## The strain along [001] under uniaxial stress at which TiNbO4 (I-4m2) reaches the wanted volume per atom

The aim was a volume per atom of 12.30 Å³ for TiNbO4 (I-4m2), within 0.01 Å³, by adjusting the strain along [001] under uniaxial stress. All runs were PBEsol calculations in VASP 6.6.1. Bear in mind that the only settings available for runs are 0, +1.5, +3 and +4.5 %.

A first calculation at 0 % came out at 12.14 Å³. Because stretching a crystal usually gives it more volume, a value that is too low tells you which side of the range to search. I therefore went to +3 % and got 12.30 Å³. That falls within the tolerance, so no further runs were needed.